## Finding the biaxial strain in the (0001) plane that gives PbI2 (CdI2 type) a target mean nearest-neighbour distance

The mean nearest-neighbour distance of PbI2 (CdI2 type) should come to 3.234 Å, within 0.001 Å. I search over the biaxial strain in the (0001) plane, with PET-OMat-S+D3(BJ) in UPET 0.3.1. The available settings are -2.25, -1.5, -0.75 and 0 %, and nothing in between.

First run, at 0 %: 3.238 Å. The value so far is too high. Since stretching a crystal usually moves its atoms apart, I moved to -1.5 %, which gave 3.229 Å. The last two points, joined by a straight line, put the target near -0.67 %. Closest available: -0.75 %. It gives 3.234 Å. This result is within the tolerance, so no further runs are needed.